## Finding a wanted longitudinal speed of sound among crystals of three elements

Among 10 crystals of three elements, we look for a longitudinal speed of sound of 7.3 km/s, with a tolerance of 0.1 km/s. The longitudinal speed of sound is calculated with PET-OMat-S in UPET, one crystal after another.

Below, each candidate is shown with its mean atomic mass, which is known beforehand.

| candidate | structure | mean atomic mass (u) |
|---|---|---|
| Ga2SbAs | P-4m2 | 84.0 |
| BaPt2B2 | I4/mmm | 109.8 |
| Rb4MoS4 | P-43m | 62.9 |
| TaNbN2 | P-6 | 75.5 |
| HfTiB2 | P4/mmm | 62.0 |
| AlGaAu | half-Heusler | 97.9 |
| La3ScBr3 | Pm-3m | 100.2 |
| Mn3ZnTe4 | P-43m | 92.6 |
| Co2AgRh | P3m1 | 82.2 |
| ZrTiAl6 | P4/nmm | 37.6 |

Earlier work on crystals of three elements shows that their longitudinal speeds of sound mostly fall as their mean atomic masses grow, so the mean atomic mass of a candidate is a fair guide to its longitudinal speed of sound. The search begins with Rb4MoS4. Its calculated longitudinal speed of sound is 2.7 km/s. This is too low, so we go to a crystal with a lower mean atomic mass: ZrTiAl6, whose mean atomic mass is 37.6 u. It gives 7.3 km/s. This is the crystal we were after, which ends the search after two runs.